A change in volume per atom of 0.455 % is wanted, within 0.100 %. The candidates are 14 point defects in crystals that contain mercury. Each is calculated in turn, with r2SCAN in the unnamed plane-wave code. Earlier work provides distance to the site's neighbours for each candidate, as listed in the following table.

```
candidate    crystal structure                                                                 defect  mean distance to neighbours (Å)
CuAgHgSnTe4                I-4                                             Mg-doped, cell of 40 atoms                             2.79
ZnHgSeS                   Pmm2                                              I-doped, cell of 32 atoms                             2.94
Zn2HgTe2Se                  Cm  Ga-doped, +4.5% biaxial strain in the (10-10) plane, cell of 24 atoms                             2.61
ZnHg2Se3                    C2                                                                 25% Al                             2.44
MgHgTe2                  I-42d                                             Cl-doped, cell of 40 atoms                             3.09
ZnHg3Se2S2                Pmm2                                             Br-doped, cell of 32 atoms                             2.93
HgZnTe2                  I-42d                                             Bi-doped, cell of 32 atoms                             2.76
Ag2HgGeTe3S                 Cm                                             Br-doped, cell of 32 atoms                             2.77
SrHg                 CsCl type                                             In-doped, cell of 32 atoms                             3.47
Zn2CdHgS4                 P3m1                                             Al-doped, cell of 32 atoms                             2.32
ZnCdHgS3                    Cm                                             Cl-doped, cell of 36 atoms                             2.79
Cu2HgSiTe4               I-42m                                             Ge-doped, cell of 40 atoms                             2.63
Cd2HgTe2Se                Imm2                                             Sb-doped, cell of 30 atoms                             2.73
ZnCd5Hg2Se8                 Cm                                              S-doped, cell of 32 atoms                             2.56
```

Earlier results are available for point defects in crystals that contain mercury. They show that those with a larger distance to the site's neighbours mostly have a larger change in volume per atom, and the candidates are chosen accordingly. The first candidate is S-doped ZnCd5Hg2Se8. Its change in volume per atom comes out as -0.801 %. Too low a value is found. Next comes Mg-doped CuAgHgSnTe4, whose distance to the site's neighbours is larger, at 2.79 Å. The result is 1.889 %. From a straight line through the last two results, about 2.67 Å is expected for the distance to the site's neighbours. Ge-doped Cu2HgSiTe4 is nearest among those left, with 2.63 Å. It gives 0.460 %. This is the crystal that was looked for, and the search ends.